**Finding the biaxial strain in the (0001) plane that gives GaAlN2 (P3m1) a chosen density**

We ask at which biaxial strain in the (0001) plane the density of GaAlN2 (P3m1) reaches 4.81 g/cm³ within 0.01 g/cm³, and answer this with PBEsol calculations in VASP. We compute this quantity only at -2, -1, 0, +1 and +2 %.

Starting at 0 %, we obtain a value of 4.74 g/cm³. Because stretching a crystal usually lowers its density and the present value is too low, we choose −1 % as the next setting. It gives 4.81 g/cm³. The result meets the tolerance, and no further runs are needed.